Target: a volume per atom of 12.155 Å³ for RuPbO4 (Cmmm), give or take 0.060 Å³. The setting to find is the pressure. Calculations are done with MACE-MPA-0 in MACE 0.3.16. The available settings are 0, 4, 8 and 12 GPa. There are no runs at any other setting.

The first calculation, at 0 GPa, yields 13.165 Å³. We know that pressure lowers the volume per atom. With the current value too high, that points to 4 GPa, and the run there gives 12.672 Å³. A linear estimate from the last two runs gives about 8.2 GPa. The closest available setting is 8 GPa, and it gives 12.310 Å³. The last step helped but fell short, so 12 GPa next. It gives 12.031 Å³. So the target of 12.155 Å³ is bracketed by the neighbours 8 GPa and 12 GPa, yet both fall outside the tolerance. That ends the search with no setting found. 12 GPa is closest, giving 12.031 Å³. On a straight line between the two, the target would sit at about 10.2 GPa.